## Worked example: the biaxial strain in the (001) plane at which AlGaInP3 (Imm2) reaches a given minimum direct gap

Here the biaxial strain in the (001) plane is varied until the minimum direct gap of AlGaInP3 (Imm2) lies within 0.01 eV of 1.24 eV. Every run uses revPBE and the program GPAW. The calculations can be carried out only at the following settings: 0, +1, +2 and +3 %.

We begin at 0 % and obtain 1.34 eV. The opening run, at an extreme setting, gave too high a value. That leaves settings on a single side. Next is +1 %, with a result of 1.29 eV. The straight line through the last pair of points crosses the target at about +2.0 %, so the next run is at +2 %, the nearest setting. It yields 1.24 eV. We are within the tolerance, so the search is complete.